**Finding a crystal with a wanted elastic constant C44 among crystals that contain tellurium**

The aim is to find, among 11 crystals that contain tellurium, one with an elastic constant C44 of 26 GPa (tolerance 1 GPa). Each candidate is calculated in turn with SevenNet-l3i5 in SevenNet 0.13.0.

Earlier calculations give the volume per atom of each candidate:

| candidate | structure | volume per atom (Å³) |
|---|---|---|
| Zn5Hg2TeS6 | R3m | 23.405 |
| CdPbTe2 | R3m | 41.877 |
| ZnHgTeSe | R3m | 30.043 |
| Zn4TeSeS2 | P-4m2 | 23.311 |
| CaTeO4 | I4_1/a | 13.691 |
| Mn2HgTe2Se | P3m1 | 31.051 |
| Sn5Te2S3 | R-3m | 27.721 |
| CdGe2Te3 | P-3m1 | 27.629 |
| Ge2SnTeSe2 | P-3m1 | 25.962 |
| Al3Te2S | P-3m1 | 21.805 |
| MgTe | wurtzite | 34.533 |

For crystals that contain tellurium, earlier results mostly pair a larger volume per atom with a lower elastic constant C44, and this guides the search.

The search begins with Al3Te2S, at 41 GPa.

Above the target, hence ZnHgTeSe next, whose volume per atom of 30.043 Å³ is larger. Result: 13 GPa.

By a straight line through the last two results, the target lies at a volume per atom of about 26.218 Å³. The closest remaining crystal, Ge2SnTeSe2 (25.962 Å³), gives 46 GPa.

The last two results, joined by a straight line, suggest a volume per atom of roughly 28.435 Å³. The remaining candidate nearest to it, Sn5Te2S3 at 27.721 Å³, yields 26 GPa.

That is within tolerance. This crystal is the one looked for, and the search ends.